## Screening crystals of four elements for a target formation energy

Which of 12 crystals of four elements has a formation energy of -1.3084 eV/atom, within 0.0500 eV/atom? The candidates were calculated one at a time with HSE06 in the unnamed plane-wave code to answer this.

Known from earlier work, the mean nearest-neighbour distance of each candidate appears in the table below.

```
candidate,mean nearest-neighbour distance (Å)
InAu2PdSb (P3m1),2.775
Mg2Cd2TeS3 (Cm),2.523
Mg2HfGeSe6 (R3),2.597
Ti2Co3PtIr2 (C2/m),2.610
AlGaPN (I-4m2),2.292
HfTi2WSi4 (Pm),2.481
Ti2Nb2CN3 (P4mm),2.114
HfTiZn2O6 (R3),1.957
Zn2GeSnAs4 (I-4),2.477
In2AuBiSe2 (I-4m2),2.688
Al3CoNiCu (Amm2),2.383
HfTaCN (R3m),2.223
```

Among crystals of four elements, a larger mean nearest-neighbour distance has mostly gone along with a higher formation energy in earlier results, which served as a guide in this search. The first candidate is Ti2Co3PtIr2, whose formation energy comes out as -0.3439 eV/atom. The value is too high, which points to a crystal with a smaller mean nearest-neighbour distance, and AlGaPN, whose mean nearest-neighbour distance is 2.292 Å, yields 0.1218 eV/atom. Against the expected trend, the result for AlGaPN lies further from the target, a sign that more than the mean nearest-neighbour distance matters. The search proceeds. To bring the value down, the search moves to a smaller mean nearest-neighbour distance and takes Ti2Nb2CN3 (2.114 Å), which gives -1.3252 eV/atom. That matches -1.3084 eV/atom within the tolerance, so this crystal is the one being looked for.